Finding a crystal with a given substitution energy among point defects in crystals that contain boron

Using the unnamed code with PBEsol, we calculate the substitution energy of 11 point defects in crystals that contain boron one at a time, until one reaches 2.4 eV within 0.2 eV.

Earlier calculations give the change in volume per atom of each candidate, listed below.

```
candidate  crystal structure                      defect  change in volume (%)
TaB2                  P6/mmm  Ti-doped, cell of 24 atoms                  −0.9
YB6                    Pm-3m  Ta-doped, cell of 28 atoms                   0.0
TiB2                  P6/mmm  Zr-doped, cell of 54 atoms                   1.3
FeCo3B4                   Pm  Mn-doped, cell of 32 atoms                   0.6
RuB2                    Pmmn  Al-doped, cell of 24 atoms                   4.7
MoB2                    R-3m   V-doped, cell of 24 atoms                  −1.1
Mo3B2                 P4/mbm  Nb-doped, cell of 30 atoms                   0.6
AlB2                  P6/mmm  Ga-doped, cell of 72 atoms                   2.4
UReB4                   Cmmm  Nb-doped, cell of 24 atoms                  −2.1
B                       R-3m  Sn-doped, cell of 48 atoms                   5.1
Ga5InBAs7                R3m  Sn-doped, cell of 56 atoms                   0.4
```

Earlier results for point defects in crystals that contain boron show that those with a larger change in volume per atom mostly have a higher substitution energy. This guides the choice of candidates. Starting from Sn-doped B, the calculated substitution energy is 7.3 eV. With the result too high, we turn to Sn-doped Ga5InBAs7, which has a smaller change in volume per atom (0.4 %). Result: 0.4 eV. The linear estimate from the last two results is a change in volume per atom of about 1.8 %. Zr-doped TiB2, with 1.3 %, is nearest among those left and gives 0.7 eV. Too low. Moving to a larger change in volume per atom, we try Ga-doped AlB2 (2.4 %) and get 3.3 eV. A change in volume per atom between 1.3 % and 2.4 % is what the results so far and the search rule ask for. None of the untried candidates has one, so the search closes without a hit. The nearest value was 3.3 eV, for Ga-doped AlB2.